### Adjusting biaxial strain in the (001) plane to reach a given in-plane stress in ZrNiSi2 (Pmn2_1)

Goal: an in-plane stress of −4.572 GPa for ZrNiSi2 (Pmn2_1), within 0.400 GPa, set by biaxial strain in the (001) plane. All runs are PBE calculations in VASP. The available settings are limited to -1.6, -0.8, +0.8 and +1.6 %. No other values can be run.

The first run, at −0.8 %, gives −2.299 GPa. The value is too high. Since more stretching needs more tensile stress, the next run uses −1.6 %, which gives −4.513 GPa. The result lies within the tolerance, and no further runs are needed.